GeO2 (rutile): reaching a target shortest interatomic distance by varying the biaxial strain in the plane normal to [001]

Here I looked for the biaxial strain in the plane normal to [001] that gives GeO2 (rutile) a shortest interatomic distance of 1.887 Å, allowing a deviation of 0.001 Å. All runs used PBE in the unnamed plane-wave code. One thing to be aware of is that the setting cannot be varied freely. Runs are possible at -1.97, 0, +1.46 and +4.62 % and at no other values.

The first run, at 0 %, gives 1.899 Å. That lies above the target, and from one run there is no way to know the right direction. So I checked +1.46 %, and it gives 1.896 Å. The last two points, joined by a straight line, hit the target at about +5.8 %. The nearest setting to that is +4.62 %, which comes out at 1.887 Å. Since this is within the tolerance, the search is finished, with three runs in total.